Matching a target mean nearest-neighbour distance within crystals of space group I-4

Question: which of 14 crystals of space group I-4 reaches a mean nearest-neighbour distance of 2.205 Å, within 0.040 Å? I answer it one calculation at a time, with r2SCAN in the unnamed plane-wave code.

Each candidate with its known mean atomic mass:

| candidate | mean atomic mass (u) |
|---|---|
| GaInCu2S4 | 55 |
| Ga2CdS4 | 54 |
| Zr2HfTiO8 | 45 |
| HfTi2SnO8 | 43 |
| LiIn2CuTe4 | 101 |
| ZnCu2GeTe4 | 97 |
| LiGeBO4 | 22 |
| MgCdSi2As4 | 62 |
| MgZnSiGeP4 | 39 |
| AlGaAg2Se4 | 79 |
| HfTiGe2O8 | 42 |
| AlInCu2Se4 | 73 |
| BeSO4 | 18 |
| BPO4 | 18 |

Earlier results for crystals of space group I-4 show that those with a higher mean atomic mass mostly have a larger mean nearest-neighbour distance. I use this to choose candidates. I start with AlGaAg2Se4. Its mean nearest-neighbour distance comes out at 2.467 Å. Too high. Moving to a lower mean atomic mass, the next choice is MgCdSi2As4 (62 u), which yields 2.429 Å. That is above the target. Next is Zr2HfTiO8, with a lower mean atomic mass of 45 u. Result: 1.975 Å. Linear estimate: the target lies near a mean atomic mass of 54 u. The closest remaining candidate is Ga2CdS4 (54 u), which gives 2.322 Å. I found no match. From the results so far and the rule behind the search, the crystal I want should have a mean atomic mass between 45 u and 54 u, but none of the untried candidates falls in that range. The closest was Ga2CdS4, at 2.322 Å.